A target transverse speed of sound among crystals that contain gallium

Calculations with MACE-MPA-0 in MACE 0.3.16 search 16 crystals that contain gallium for a transverse speed of sound of 4.5 km/s, within 0.1 km/s. One candidate is calculated at a time. Earlier calculations provide the volume per atom of all candidates. They are collected in the table below.

\begin{tabular}{lr}
\hline
candidate & volume per atom (Å³) \\
\hline
GaIn2N3 (Cm) & 14.548 \\
YGaN2 (P4/mmm) & 12.825 \\
AlGaIn4Sb6 (Pm) & 33.901 \\
GaIn2AsN2 (Imm2) & 17.994 \\
Ba3Ga2O6 (I4/mmm) & 16.077 \\
Al2GaInN4 (P2/m) & 9.995 \\
Sc3ZnGaCdO8 (R3m) & 12.458 \\
GaInBiP (P3m1) & 30.134 \\
Ga4BSb2As3 (R3m) & 23.722 \\
AlGa2InO6 (P-3m1) & 11.024 \\
Y2Al3GaN6 (Cm) & 13.106 \\
ScGaO3 (R32) & 10.991 \\
Ga2Si2O7 (C2/c) & 11.425 \\
Sc2AlGaN4 (I-4) & 12.816 \\
GaIn2As3 (P3m1) & 27.831 \\
Y2GaInO6 (P-6m2) & 13.734 \\
\hline
\end{tabular}

For crystals that contain gallium, earlier results link a larger volume per atom with a lower transverse speed of sound in most cases. The choice of the next candidate followed this rule.

The search begins with Sc3ZnGaCdO8, which gives 3.4 km/s.

This lies below the target. A smaller volume per atom is needed. Al2GaInN4 has 9.995 Å³ and gives 4.5 km/s.

This crystal is therefore the one sought.